Finding the pressure that gives CuPt3 (Pmmm) a chosen lattice parameter c

The task is to find the pressure at which CuPt3 (Pmmm) has a lattice parameter c of 5.452 Å. A deviation of 0.003 Å is allowed. Each run uses PBE in VASP 6.6.1. Only a fixed set of settings is available. These are 0, 2.5, 5, 7.5 and 10 GPa.

A first run at 0 GPa gives 5.485 Å. The result so far is too high. We know that pressure usually shortens the lattice parameters. So the next run uses 2.5 GPa. It gives 5.468 Å.

A straight line through the last two runs reaches the target at about 4.9 GPa. The nearest available setting is 5 GPa. It gives 5.453 Å. This result matches 5.452 Å within the tolerance. So the search is complete.